The band gap of Ti2ZnGeO6 (R3) was to be brought to 1.05 eV, within 0.02 eV, by choosing the biaxial strain in the (0001) plane. Each run used PBE in CP2K 2026.2. Structure relaxation had been done earlier with r2SCAN. Runs were possible only at -3, -2, -1 and 0 %.

Run 1 was made at 0 % and gave 1.48 eV. Since the opening run sat at the edge of the available settings and came out too high, only one direction was left to search. -1 % followed and returned 1.33 eV.

A straight line through the last two runs reached the target at about -2.9 %. The nearest available setting, -3 %, gave 1.06 eV. This was within the tolerance, and the search for 1.05 eV ended after three runs.